The aim is the biaxial strain in the (001) plane that brings the density of WSi2 (I4/mmm) to 9.575 g/cm³, within 0.030 g/cm³. Calculations with PBE in Quantum ESPRESSO 7.5 answer this. The accessible settings are limited to -2, -1, 0, +1 and +2 %.

We start at -1 %, which gives 9.884 g/cm³.
The current value is too high, and stretching a crystal usually lowers its density. Accordingly, +1 % is tried next and yields 9.562 g/cm³.
The target of 9.575 g/cm³ is thus met within tolerance, after two runs.